Our aim is a band gap of 0.600 eV for NaLaZn2Cd2P4 (Pm), within 0.008 eV, by choosing the strain along [010] under uniaxial stress. We find the right setting through PBEsol calculations done with SIESTA 5.4.2. Keep in mind that runs are possible at 0, +1, +2 and +3 % and at no other settings.

We start with 0 % and obtain 0.710 eV. Too high at the first, end-of-range setting. That leaves settings on one side only. The next, +2 %, gives 0.603 eV. This value is close enough to the target, so the search is finished.